Search over biaxial strain in the (001) plane for a set mean nearest-neighbour distance of Al3Ga3In2N8 (Pm)

The mean nearest-neighbour distance of Al3Ga3In2N8 (Pm) should come to 1.936 Å (tolerance 0.001 Å). The biaxial strain in the (001) plane is varied, and each setting is calculated with PET-OMat-S in UPET 0.3.1. The available settings are -3, -2, -1 and 0 %, and no others can be run.

The first setting tried is 0 %, which gives 1.948 Å.

Stretching a crystal usually moves its atoms apart. With the value too high, that points to -2 % as the next setting. Result: 1.936 Å.

That is within the tolerance of the target, so the search stops here.